For Nb3VSiC3 (P3m1), the strain along [1-100] under uniaxial stress is to be found at which the mean nearest-neighbour distance equals 2.192 Å to within 0.001 Å. The question is answered by calculations with PET-OMAD-S, using UPET. No settings other than -3, -2, -1 and 0 % were considered in the calculations.

The search is started at 0 %, where 2.209 Å is obtained. The next run used −1 %, which gave 2.202 Å. This setting was chosen on the side indicated by physics, since stretching a crystal usually moves its atoms apart and the preceding value was too high.

The target is estimated at about −2.4 % by a straight line through the two latest runs. The nearest setting that can be used is −2 %, and it gives 2.195 Å. The last step went the right way but not far enough, so −3 %, further on, is taken next. It gives 2.188 Å. Although 2.192 Å is bracketed by the results for −3 % and −2 %, which are neighbouring settings, neither result is close enough to it. No finer setting is available. The best result is 2.195 Å, for −2 %, and linear interpolation puts the target at about −2.4 %.